The biaxial strain in the (001) plane at which the minimum direct gap of CO2 (C2) comes to 7.60 eV, within 0.02 eV, is sought. Calculations were performed with PW91 in GPAW. The geometries were taken from an earlier relaxation with PBEsol. No settings other than -4.5, -3, -1.5 and 0 % were considered in the calculations.

At −3 %, the first run yields 8.00 eV. This is too high, and the direction cannot be told from one run, so a second run is made at 0 %, giving 7.59 eV. This value lies within the tolerance, so the search was concluded after two runs. By interpolation between the runs, a value of exactly 7.60 eV corresponds to about −0.07 %.